**Search among crystals of space group Pm that contain sulfur for a given band gap**

This experiment searches 14 crystals of space group Pm that contain sulfur for a band gap of 2.59 eV, with a tolerance of 0.08 eV. The band gap of each candidate is obtained separately with HSE06@PBE in GPAW. Structural relaxation preceded these calculations and was done with r2SCAN.

Below is the known mean atomic mass of every candidate.

| candidate | mean atomic mass (u) |
|---|---|
| ZrSi4Sn3S2O14 | 35.3 |
| Zn2Pb6Se5S3 | 116.6 |
| Zr2As3PS12 | 45.7 |
| MgZn2HgS4 | 60.5 |
| Cd2Pb6Se5S3 | 122.4 |
| Mg4Ga2Ag2Se7S | 64.8 |
| LiAuH2S2 | 45.0 |
| Hg2Pb6Se5S3 | 133.5 |
| Zn2Cd2TeSeS2 | 78.3 |
| ZnCdSeS | 72.2 |
| Zr3Si4SnS2O14 | 33.0 |
| Zn5HgS6 | 60.0 |
| Mg3CdSe2S2 | 50.9 |
| Zn2Pb2Se3S | 101.8 |

Earlier results for crystals of space group Pm that contain sulfur show that those with a higher mean atomic mass mostly have a smaller band gap. This guides the choice of candidates.

First to be calculated is Zn2Cd2TeSeS2, with 0.95 eV.

The result falls short of the target. The next candidate therefore has a lower mean atomic mass: Zr3Si4SnS2O14 (33.0 u), which gives 3.13 eV.

Joining the two latest results by a straight line places the target near a mean atomic mass of 44.2 u. LiAuH2S2, with 45.0 u, is the nearest remaining candidate and yields 1.67 eV.

Estimate (straight line through the last two results): mean atomic mass about 37.4 u. Nearest remaining: ZrSi4Sn3S2O14 (35.3 u). Result: 2.66 eV.

The result matches the target of 2.59 eV, so this crystal is the one looked for, found after four runs.